Calculations with PET-OMAD-S in UPET 0.3.1 are carried out at several values of the biaxial strain in its plane until the film height of ZrSnSe4 (single layer) lies within 0.006 Å of 3.225 Å. The available runs are limited to the settings -1.6, -0.8, 0, +0.8 and +1.6 %.

The first calculation, at 0 %, yields 3.166 Å. With the value too low and only one run available, the direction is unknown, and a second run at -0.8 % returns 3.195 Å.

From the last two runs, a linear estimate puts the target at about -1.63 %. At -1.6 %, the nearest setting to this, the result is 3.224 Å. That result lies within the tolerance, and the search is complete.